# The volume per atom of Ga2HgS4 (Ama2) as the biaxial strain in the (001) plane is varied

We sought the biaxial strain in the (001) plane at which the volume per atom of Ga2HgS4 (Ama2) reaches 22.4 Å³, within 0.1 Å³. The volume per atom was calculated with PBEsol in GPAW. Only -1.2, 0, +1.2 and +2.4 % are available as settings for the runs.

The first run, at 0 %, gives 22.6 Å³.

The current result is too high. Because stretching a crystal usually gives it more volume, the search moved to -1.2 %, which gave 22.4 Å³.

The target is reached at -1.2 %, with 22.4 Å³. In total we made two runs.